### Finding the share of In replaced by Ga that gives InSb (zinc blende) a chosen volume per atom

Our aim is a volume per atom of 35.3 Å³ for InSb (zinc blende), within 0.3 Å³, by choosing the share of In replaced by Ga. We find the right setting through revTPSS calculations done with VASP 6.6.1. We are restricted here to a fixed set of settings, namely 0, 25, 50, 75 and 100 %.

We start with 25 % and obtain 33.5 Å³.

We are too low so far, but one point alone does not show the direction. A run at 50 % gives 31.9 Å³.

We moved the wrong way, and the next run is at 0 %, on the other side. It yields 35.2 Å³.

Since this falls within the tolerance, the search ends after three runs.